Which of 13 crystals that contain indium has a volume per atom of 29.0 Å³, within 0.8 Å³? To find out, I calculated the volume per atom with SevenNet-l3i5+D3(BJ) in SevenNet for one candidate after another. The mean atomic mass of each candidate was already known. I list it below.

| candidate | structure | mean atomic mass (u) |
|---|---|---|
| In4Se3S | P3m1 | 91.03 |
| AlIn2Sb2As | P3m1 | 95.84 |
| Ga3In4As7 | R3m | 85.21 |
| GaInSbP | Pmm2 | 84.32 |
| Ga2In2TeSe3 | P3m1 | 91.70 |
| In3SbO6 | R3 | 56.22 |
| Sc3InN4 | P2_1/m | 38.21 |
| GaIn2N3 | Imm2 | 56.90 |
| In2CS | R3m | 68.43 |
| ScInO3 | R3m | 41.55 |
| AlGaInN3 | Imm2 | 42.26 |
| In2TeSe | P6_3mc | 109.05 |
| AlInO3 | R32 | 37.96 |

The choice of candidates follows earlier results for crystals that contain indium: there, those whose mean atomic mass is higher mostly have a volume per atom that is larger as well.

First I calculated AlIn2Sb2As and got 30.9 Å³. Since the result was too high, the next candidate needed a lower mean atomic mass. I chose In4Se3S, with 91.03 u, and got 29.0 Å³. With this result within the tolerance, the search is over after two runs, and this is the crystal I was after.